# A search of crystals of space group I4/mmm for a given isotopically pure lattice thermal conductivity at 300 K

The task is to find, among 9 crystals of space group I4/mmm, one with an isotopically pure lattice thermal conductivity at 300 K of 6.57 W/(m K), within 0.40 W/(m K). Candidates are calculated one by one with PBEsol in Quantum ESPRESSO.

Earlier calculations give the transverse speed of sound for each candidate. The values are listed below.

| candidate | transverse speed of sound (km/s) |
|---|---|
| Ba2ZnN2 | 2.13 |
| Sr2HgN2 | 2.39 |
| Rb2HgO2 | 1.50 |
| Li2CN2 | 3.20 |
| K2MgF4 | 3.09 |
| Ca2ZnN2 | 3.61 |
| Sr2ZnN2 | 2.79 |
| Na2HgO2 | 1.99 |
| Cs2HgO2 | 1.25 |

The choice is guided by earlier results. For crystals of space group I4/mmm, a higher transverse speed of sound mostly means a higher isotopically pure lattice thermal conductivity at 300 K.

For the first candidate, Cs2HgO2, the isotopically pure lattice thermal conductivity at 300 K is 1.17 W/(m K). Since the result is too low, the next choice is Ba2ZnN2, with a higher transverse speed of sound of 2.13 km/s. The calculation gives 2.57 W/(m K). Too low. Next comes Sr2ZnN2, whose transverse speed of sound is higher at 2.79 km/s. Its result is 6.80 W/(m K). The result matches the target within the tolerance. The search ends with this crystal after three runs.